This search looks for the biaxial strain in the (100) plane at which ZnSnP2 (I-42d) has a band gap of 0.535 eV, within 0.010 eV. Each run uses PBEsol in VASP. Runs are available only at 0, +0.8, +1.6 and +2.4 %.

The first run, at 0 %, gives 0.811 eV. The starting setting was the most extreme one available. Its value exceeded the target. Settings on the far side do not exist, so the search moved the other way. With +0.8 %, the value is 0.716 eV. From a straight line through the last two runs, the target lies at about +2.32 %. At +2.4 %, the nearest setting, the result is 0.533 eV. The value 0.533 eV at +2.4 % lies within the tolerance. The target of 0.535 eV is reached.